The task is to determine the biaxial strain in the (0001) plane at which the volume per atom of Sb2Te2Se (R-3m) reaches 29.90 Å³, within 0.06 Å³. This is addressed by calculations with PBE+D3(BJ) in the unnamed code. Calculations are available only at the following settings: 0, +1, +2 and +3 %.

The first run, at 0 %, gives 29.71 Å³. With the result too low, the next setting is chosen on the side indicated by physics: stretching a crystal usually gives it more volume. The run at +2 % returns 30.26 Å³.

Drawing a straight line through the two most recent results gives an estimate of about +0.7 %. At +1 %, the nearest setting available, the value is 30.00 Å³. No setting is found. The target of 29.90 Å³ falls between the results of 0 % and +1 %, which are adjacent settings, and neither is within the tolerance. The result for +1 %, 30.00 Å³, is the closer of the two. Linear interpolation gives about +0.7 % as the setting that would meet the target.